Screening crystals of two elements for a target density

This section reports on a search among 14 crystals of two elements for one with a density of 16.3 g/cm³, with a tolerance of 0.6 g/cm³. Each candidate is calculated in turn with optB88-vdW in SIESTA 5.4.2.

Each candidate's mean atomic mass, known beforehand, is given in the following table.

| candidate | structure | mean atomic mass (u) |
|---|---|---|
| NbIr3 | Cu3Au type | 167 |
| IrRu | R-3m | 147 |
| InAg | R-3m | 111 |
| MgI2 | CdI2 type | 93 |
| TaSi2 | I4/mmm | 79 |
| Mg2Ge | antifluorite | 40 |
| NiBi | NiAs type | 134 |
| HfCl4 | P2/c | 64 |
| PtRh | P4/mmm | 149 |
| SnS2 | Fd-3m | 61 |
| Ge5C3 | P-43m | 50 |
| LiBr | wurtzite | 43 |
| HfSe2 | CdI2 type | 112 |
| OsSi | CsCl type | 109 |

Among crystals of two elements, earlier results indicate that a higher mean atomic mass mostly goes with a higher density. The selection of candidates is guided accordingly.

The search started from SnS2, for which the calculated density is 4.1 g/cm³. The result lies below the target. Accordingly, PtRh was selected, whose mean atomic mass of 149 u is higher. Its calculation yielded 16.5 g/cm³. As this agrees with the target of 16.3 g/cm³, the crystal in question is the one sought, found after two runs.